### Tuning the in-plane stress of Al2Ga4SbAs4P (C2) by biaxial strain in the (001) plane

The question is which biaxial strain in the (001) plane brings the in-plane stress of Al2Ga4SbAs4P (C2) to 1.1 GPa, within 0.2 GPa. Each run uses PET-MAD-S 1.6+D3(BJ) in UPET. The search is limited to runs at -2, -1, +1 and +2 %.

The first run, at -2 %, gives -2.2 GPa. The value so far is too low. Since more stretching needs more tensile stress, the next run uses -1 %, which gives -1.1 GPa. A straight line through the last two runs reaches the target at about +1.0 %. The nearest available setting, +1 %, gives 1.0 GPa. The result lies within tolerance, and the search is complete after three runs.

The table below lists each run in the order it was made.

```
strain (%)  in-plane stress (GPa)
-2                           -2.2
-1                           -1.1
1                             1.0
```